Band gap of Pb3SeO6 (Cmcm) as a function of pressure

Aim: to find the pressure at which the band gap of Pb3SeO6 (Cmcm) reaches 1.9 eV, within 0.1 eV. Method: r2SCAN+rVV10 calculations in VASP 6.6.1. No setting other than 0, 1.5, 3 and 6 GPa can be used in the runs.

At 0 GPa the first result is 2.4 eV.

The first run used an end setting of the range and its result was too high, so only settings on one side remain. The next is 1.5 GPa, which gives 2.3 eV.

Estimate (straight line through the last two runs): about 7.5 GPa. Next run at 6 GPa, nearest available. Result: 1.9 eV.

That lies within the tolerance, and no further runs are needed.